### Which of the single layers that contain oxygen has the electron affinity I want?

I look for an electron affinity of 5.1 eV, within 0.1 eV, among 11 single layers that contain oxygen. The calculations are done with PBEsol in Quantum ESPRESSO, one crystal at a time. These values rest on structures that had already been relaxed, using PBE rather than the present method. I start from the band gap of the candidates, which is known from earlier calculations:

\begin{tabular}{lr}
\hline
candidate & band gap (eV) \\
\hline
GeSnO2 & 2.9 \\
SrBi2O4 & 2.7 \\
VIBrO & 0.5 \\
CdPbO2 & 1.5 \\
GeO & 3.0 \\
ZnO & 0.7 \\
PbO & 2.5 \\
BrO3 & 0.9 \\
NbIBrO & 0.9 \\
MgO & 3.0 \\
TaIBrO & 0.9 \\
\hline
\end{tabular}

I rely on a pattern seen earlier for single layers that contain oxygen: those with a larger band gap mostly show a smaller electron affinity.

My first choice is CdPbO2, with a result of 2.4 eV.

The value falls short, so I look for a smaller band gap and pick ZnO, at 0.7 eV. Its result is 3.7 eV.

Since the value lies below the target, I choose a crystal with a smaller band gap. This is VIBrO (0.5 eV), which gives 5.1 eV.

This is close enough to the target of 5.1 eV, so I stop here with this crystal after three runs.